# Adjusting biaxial strain in the (0001) plane to reach a target volume per atom in SiGe2Sn (R3m)

The task is to find the biaxial strain in the (0001) plane that brings the volume per atom of SiGe2Sn (R3m) to 25.815 Å³ within 0.040 Å³. To this end, calculations were performed with MACE-MPA-0 in MACE 0.3.16. Calculations can be carried out only at the following settings: 0, +0.8, +1.6 and +2.4 %.

The initial run was made at 0 % and produced 25.262 Å³. The value obtained so far is too low. Since stretching a crystal usually gives it more volume, the next run was made at +1.6 %, which gives 25.788 Å³. The result is within the tolerance, so no further runs are required.